Using UPET and PET-OMat-S, we search for the biaxial strain in the (0001) plane at which Ti2CS (P6_3/mmc) reaches an in-plane stress of −7.036 GPa within 0.700 GPa. Calculations are available only at the following settings: -2, -1, +1 and +2 %.

At +2 %, the first result is 6.502 GPa.
So far the result is too high. We know that more stretching needs more tensile stress. Following that, the next run uses −1 % and yields −3.550 GPa.
The linear estimate from the last two runs is about −2.0 %. Taking the nearest setting, −2 %, we find −7.391 GPa.
With this result inside the tolerance, the search ends after three runs.